The task is to find the pressure at which HfSnSO2 (P4/mmm) has a minimum direct gap of 1.21 eV, within 0.01 eV. The runs use HSE06@PBE in GPAW 26.7.0. Before these calculations, the structures were relaxed with r2SCAN. Runs can be made only at 0, 2, 4 and 6 GPa. Settings in between cannot be run.

The search begins at 0 GPa, with a result of 1.25 eV.

The first run used a setting at one end of the range. Its result was too high. Only settings on one side remain. The next run uses 2 GPa and gives 1.21 eV.

This lies within the tolerance. The search ends.